At which biaxial strain in the (010) plane does the electronic permittivity of MgGeO3 (Cmcm) reach 3.647, give or take 0.008? Calculations with r2SCAN in the unnamed plane-wave code can answer that. Only -2, -1, 0, +1 and +2 % are available as settings for the runs.

To begin with, a run at −2 % gives 3.581.

The opening run sat at one end of the range of settings, and its value was too low. With only one direction left to explore, we move to 0 %, which produces 3.648. This meets the target of 3.647 within the tolerance, so no further runs are needed. In all, the search took two runs.